The question is which of 13 crystals that contain beryllium has a formation energy of -1.23 eV/atom, within 0.07 eV/atom. The formation energy is calculated for one candidate at a time with PBE in VASP 6.6.1.

From earlier calculations, the mean nearest-neighbour distances of the candidates are as follows.

\begin{tabular}{lrr}
\hline
candidate & structure & mean nearest-neighbour distance (Å) \\
\hline
BeCd3O4 & Cm & 1.93 \\
Be2GeC & P6\_3/mmc & 2.08 \\
K4BeP2 & R-3m & 2.75 \\
Zn3Be2SeS4 & R3m & 2.22 \\
BeGeAs2 & I-42d & 2.32 \\
ZnBe10CdO12 & P1 & 1.68 \\
NaBeAs & P6\_3/mmc & 2.53 \\
Be3BiP & Pmm2 & 2.28 \\
BeCd2O3 & Imm2 & 1.86 \\
BeSiN2 & Pna2\_1 & 1.75 \\
Be4TeSe7 & F-43m & 2.27 \\
BeCdSeS & Cm & 2.26 \\
BePbAs2 & R3m & 2.43 \\
\hline
\end{tabular}

For crystals that contain beryllium, earlier results point to a link: a larger mean nearest-neighbour distance usually comes with a higher formation energy. The search uses this as a guide.

1. A first calculation, for BeCdSeS, yields a formation energy of -0.69 eV/atom.
2. With the result too high, Be2GeC is chosen for its smaller mean nearest-neighbour distance of 2.08 Å. It yields 0.26 eV/atom.
3. With Be2GeC, the result moves away from the target, so the mean nearest-neighbour distance cannot be all that matters. The search proceeds. Since the result is above the target, the next candidate has a smaller mean nearest-neighbour distance. The choice is ZnBe10CdO12 (1.68 Å), which gives -2.37 eV/atom.
4. From a linear estimate through the last two results, the target lies near a mean nearest-neighbour distance of 1.85 Å. The closest remaining candidate is BeCd2O3, at 1.86 Å, which gives -1.45 eV/atom.
5. A straight line through the last two results puts the target at a mean nearest-neighbour distance of about 1.90 Å. Of those left, BeCd3O4 comes nearest (1.93 Å), and it gives -1.27 eV/atom.

That value lies close enough to -1.23 eV/atom, and this crystal ends the search after five runs.